Which of the crystals that contain sodium has the wanted formation energy

This search runs through 10 crystals that contain sodium, one calculation at a time, until one has a formation energy of -0.44 eV/atom, within 0.10 eV/atom. All calculations use PBEsol in VASP 6.6.1. Here is the volume per atom for each candidate, as found in earlier calculations.

| candidate | structure | volume per atom (Å³) |
|---|---|---|
| NaCaSb | P4/nmm | 33.92 |
| Na3CaYSe4 | P-43m | 30.25 |
| Ba5NaCaLiN2 | Amm2 | 38.24 |
| Na2WO4 | spinel | 13.56 |
| NaLaHf2O6 | Pmm2 | 13.50 |
| NaY2FeO6 | R-3 | 11.62 |
| NaMnCl3 | R-3 | 22.72 |
| Na6ZnGa2 | C2/m | 25.89 |
| Cs2NaLiH4O4 | Cm | 16.57 |
| NaLiTa2O6 | R32 | 11.30 |

Previous results for crystals that contain sodium point to a pattern. Those with a larger volume per atom tend to have a higher formation energy, and this pattern steers the search.

We start with NaY2FeO6. Its formation energy is -2.47 eV/atom.

The last result lies below the target, which calls for a larger volume per atom. The candidate Na3CaYSe4, at 30.25 Å³, yields -1.23 eV/atom.

The result is below the target. Turning to a crystal with a larger volume per atom, we pick Ba5NaCaLiN2 (38.24 Å³) and get -0.33 eV/atom.

Too high, so we move to a smaller volume per atom. The choice is NaCaSb, whose volume per atom is 33.92 Å³, and its result is -0.67 eV/atom.

No crystal turns up at the end of this search. What the calculations have shown, combined with the rule used to pick candidates, is that the right volume per atom should fall between 33.92 Å³ and 38.24 Å³. None of the candidates still untested has a value in that interval. Among the four runs carried out, Ba5NaCaLiN2 came nearest, at -0.33 eV/atom.